# Finding the share of As replaced by P that gives Al3AgAs2Te2 (P-4m2) its target mean nearest-neighbour distance

We want the share of As replaced by P at which the mean nearest-neighbour distance of Al3AgAs2Te2 (P-4m2) comes to 2.547 Å, give or take 0.003 Å, and we are finding it with PBEsol in the unnamed plane-wave code. Runs are only possible at 0, 25, 50, 75 and 100 %.

Starting from 100 %, we get 2.494 Å.

A value that is too low from the very end of the range narrows things down to one side. Our next run therefore used 50 %, and it returned 2.505 Å.

Since the last step was in the right direction but too short, we pushed on to 25 %, which gives 2.521 Å.

That step went the right way but not far enough, so we moved on to 0 %. It gives 2.546 Å.

That result falls inside the tolerance, which completes the search.